We sought the biaxial strain in the (0001) plane at which the maximum zone-centre phonon frequency without LO shift of SiGe (wurtzite) reaches 406 cm⁻¹, within 1 cm⁻¹, using r2SCAN calculations in VASP 6.6.1. Within this study, runs can be made at 0, +1.2, +2.4 and +3.6 % and at no other setting.

The first run, at +3.6 %, gives 402 cm⁻¹.

+2.4 % was tried next, because the first run, made at the end of the range of settings, gave a value that was too low and left candidates on one side only. It gave 406 cm⁻¹. This lies within the tolerance, and the search for 406 cm⁻¹ ended after two runs.